The pressure that gives YScAlN3 (I4mm) a chosen lattice parameter a

For YScAlN3 (I4mm), the lattice parameter a depends on pressure. The aim is a value of 3.25 Å, within 0.01 Å. The calculations are done with PBE in Quantum ESPRESSO. The settings at which a calculation may be performed are restricted to 0, 3, 6, 9 and 12 GPa.

Start at 0 GPa. The result is 3.27 Å. So far the result was too high. It is known that pressure usually shortens the lattice parameters. That pointed to 6 GPa as the next setting. The run gave 3.23 Å.

A straight line through the last two runs reaches the target at about 3.0 GPa. The nearest available setting is 3 GPa. It gives 3.25 Å. The target is 3.25 Å, and this is within the tolerance. We stop here.

Here are all the runs described above. They are listed in the order they were made.

| pressure (GPa) | a (Å) |
|---|---|
| 0 | 3.27 |
| 6 | 3.23 |
| 3 | 3.25 |